**Screening crystals that contain tin for a target band gap**

The task is to find, among 12 crystals that contain tin, a crystal with a band gap of 0.28 eV, within 0.03 eV. Candidates are calculated one at a time with LDA in FLEUR MaX-R8.1. Structural relaxation preceded these calculations and was carried out with PBE+D3(BJ). The mean atomic mass of each candidate is already known and is listed below.

| candidate | structure | mean atomic mass (u) |
|---|---|---|
| SnSeS | R3m | 76.6 |
| SnTe2 | CdI2 type | 124.6 |
| HfSn4S10 | P-3m1 | 64.9 |
| Ti2NbSnS8 | P-1 | 47.0 |
| Sn2TeS3 | P2_1/m | 76.9 |
| ZrSn4S10 | P-3m1 | 59.1 |
| BaSnF4 | P4/nmm | 55.3 |
| Sn3Se2S4 | Cm | 71.4 |
| HfSnSe4 | P-3m1 | 102.2 |
| Sn3PbO4 | I4mm | 78.4 |
| TaSnSe4 | P2/m | 102.6 |
| SnSeS | P2/m | 76.6 |

Among crystals that contain tin, those with a higher mean atomic mass have mostly had a smaller band gap in earlier results, and the search uses this as a guide.

The search starts with ZrSn4S10, which gives 0.77 eV. Too high. Moving to a higher mean atomic mass, the next candidate is Sn3Se2S4 (71.4 u), with a result of 0.70 eV. This is above the target, so the next candidate has a higher mean atomic mass: Sn3PbO4, with a mean atomic mass of 78.4 u. It gives 0.27 eV. This matches the target within the tolerance, so this crystal is the one sought.